## The maximum zone-centre phonon frequency without LO shift of crystals that contain tungsten and a search for a set value

Among 12 crystals that contain tungsten, we look for one with a maximum zone-centre phonon frequency without LO shift of 292 cm⁻¹, to within 7 cm⁻¹. Candidates are calculated one after another with rVV10 in the unnamed plane-wave code.

Earlier calculations give the volume per atom of each candidate:

| candidate | structure | volume per atom (Å³) |
|---|---|---|
| WMo3Te8 | Pmm2 | 26.60 |
| ReWTeS3 | P2_1/m | 20.57 |
| W4Te7Se | P3m1 | 25.92 |
| W2TeSe3 | P3m1 | 22.59 |
| NbWTe4 | P-6m2 | 27.37 |
| NbWS4 | P-6m2 | 19.30 |
| WMoTeS3 | P2_1/m | 20.74 |
| W3Te5O | Cm | 25.01 |
| WMoTe2Se2 | P-6m2 | 23.85 |
| WSe2 | P6_3mc | 21.50 |
| Zr2TiWTe8 | C2/m | 28.94 |
| WMoTe4 | Cmm2 | 27.11 |

Guide for the search: in earlier results for crystals that contain tungsten, a larger volume per atom mostly came with a lower maximum zone-centre phonon frequency without LO shift. The first candidate is NbWS4, with a maximum zone-centre phonon frequency without LO shift of 397 cm⁻¹. The value exceeds the target. A crystal with a larger volume per atom is next, WMoTe2Se2 with 23.85 Å³, and it gives 278 cm⁻¹. A straight line through the last two points reaches the target at a volume per atom near 23.31 Å³. Closest among the rest is W2TeSe3, with 22.59 Å³, giving 283 cm⁻¹. Linear estimate for the volume per atom: about 20.32 Å³. The nearest remaining candidate, ReWTeS3 at 20.57 Å³, gives 384 cm⁻¹. A straight line through the last two results puts the target at a volume per atom of about 22.41 Å³. Of the remaining candidates, WSe2 comes nearest, at 21.50 Å³, and gives 290 cm⁻¹. The match is within the tolerance, so the search over crystals is complete.